To find the strain along [0001] under uniaxial stress for which the volume per atom of MgZnO2 (P3m1) is 11.93 Å³ (within 0.01 Å³), I ran a series of PBEsol+D3 calculations in SIESTA. Only 0, +1.5, +3 and +4.5 % can be used as settings.

At 0 %, the first calculation yields 11.82 Å³. I found the value to be too low. As stretching a crystal usually gives it more volume, the next setting to try was +3 %, and it gave 11.93 Å³. This is within the tolerance of the target, so I stopped the search here.